For NaYS2 (R-3m), we ask which share of Y replaced by Lu gives a density of 5.13 g/cm³, with a tolerance of 0.09 g/cm³, and answer it with PET-OMAD-S runs in UPET 0.3.1. Runs can be performed at 0, 33.3, 66.7 and 100 %, but not at any intermediate setting.

A first run at 0 % gives 3.31 g/cm³. Our first choice was an extreme setting, and its result was too low. All remaining candidates therefore lie on one side, and 33.3 % comes next, with a result of 3.90 g/cm³. We moved in the right direction but fell short, and try 66.7 % next. It gives 4.50 g/cm³. Going further in the same direction, to 100 %, yields 5.12 g/cm³. This lies within the tolerance, which completes the search.